This section looks for one among 11 crystals of space group P3m1 that contain antimony with a lattice parameter a of 4.4137 Å, within 0.0500 Å. Candidates are calculated one at a time with revTPSS in VASP.

The mean atomic mass is already known for all candidates. It is given in the table below.

```
candidate,mean atomic mass (u)
InAlSb2,96.33
AlGa2Sb2As,80.81
Ga2SbN,68.80
GaInSb2,107.02
Al2SbP,51.67
Ga2SbP,73.05
GaIn2Sb3,110.77
Al3Sb2As,66.56
B2SbN,39.35
In2SbP,95.59
AlGaInSb3,96.13
```

For crystals of space group P3m1 that contain antimony, a higher mean atomic mass mostly goes with a larger lattice parameter a. The search uses this as a guide. GaInSb2 is the first candidate. Its lattice parameter a is 4.4645 Å. The value is too high. So the search moves to a lower mean atomic mass. The next candidate is InAlSb2 (96.33 u), which gives 4.4827 Å. The value for InAlSb2 does not follow the rule of thumb. It moved away from the target. Other factors besides the mean atomic mass matter. The search continues. Since the value is too high, the next choice is In2SbP, with a lower mean atomic mass of 95.59 u. The calculation returns 4.3928 Å. This crystal is the one sought. The search took three runs.